For TiIr (CsCl type), I want the pressure that puts the lattice parameter a at 3.072 Å, within 0.003 Å. The runs use SevenNet-0 in SevenNet. The available settings are 0, 4, 8 and 12 GPa, and I have no runs between them.

My first run is at 0 GPa and yields 3.122 Å. So far the result is too high, and pressure usually shortens the lattice parameters. I therefore tried 8 GPa next and got 3.087 Å. Drawing a straight line through the last two results, I expect the target at about 11.4 GPa. At 12 GPa, the nearest setting, I get 3.071 Å. With this, the search is done. The result is within the tolerance, and it took three runs.

Here is the complete set of runs, in the sequence in which I performed them.

```
pressure (GPa)  a (Å)
0               3.122
8               3.087
12              3.071
```